Using PBEsol in the unnamed code, we search for the pressure at which the volume per atom of Ge2Sb2Te5 (P-3m1) equals 20.71 Å³ within 0.50 Å³. The settings you can choose from are -1, 0, 0.9, 2.1, 4.5, 9, 15, 22.5 and 30 GPa, and nothing in between can be run.

The calculation at -1 GPa comes out at 29.92 Å³. At this point the result is too high, and pressure lowers the volume per atom. The search therefore continues with 2.1 GPa, which yields 27.75 Å³. Fitting a straight line through the last two runs gives about 12.16 GPa for the target. The next run is therefore at 15 GPa, the nearest available setting, and gives 23.60 Å³. The linear estimate from the last two runs is about 23.98 GPa. Of the available settings, 22.5 GPa is nearest. It gives 21.89 Å³. Drawing a straight line through the last two results, we expect the target at about 27.68 GPa. We run at the closest available setting, 30 GPa, and get 20.39 Å³. This lies within the tolerance of the target, so no further runs are needed.